Among 12 crystals of space group C2, we looked for a band gap of 2.84 eV, within 0.10 eV. The band gap was computed with PBEsol in Quantum ESPRESSO 7.5 for one candidate at a time. The mean atomic mass of each candidate is known and given in the table.

```json
[
  {"candidate": "AlGa2P3", "mean atomic mass (u)": 43},
  {"candidate": "NbMoCN", "mean atomic mass (u)": 54},
  {"candidate": "TiWO5", "mean atomic mass (u)": 45},
  {"candidate": "InSbTe2Se", "mean atomic mass (u)": 114},
  {"candidate": "TaNb3Ga4O16", "mean atomic mass (u)": 41},
  {"candidate": "AlInCu2W4O16", "mean atomic mass (u)": 53},
  {"candidate": "AlB2BiO6", "mean atomic mass (u)": 35},
  {"candidate": "ZnSiSbAs", "mean atomic mass (u)": 73},
  {"candidate": "Ga5Sb3N2", "mean atomic mass (u)": 74},
  {"candidate": "CrCdSi", "mean atomic mass (u)": 64},
  {"candidate": "LiGaAs2O7", "mean atomic mass (u)": 31},
  {"candidate": "AlIn4As3N2", "mean atomic mass (u)": 74}
]
```

The choice of candidates followed a trend from earlier results for crystals of space group C2. In these, the band gap mostly falls as the mean atomic mass rises.

The first calculation, for AlIn4As3N2, gives 0.00 eV. The result falls short of the target. LiGaAs2O7, with its lower mean atomic mass of 31 u, gives 2.84 eV. Its value matches 2.84 eV within the tolerance, so this crystal is the one we looked for.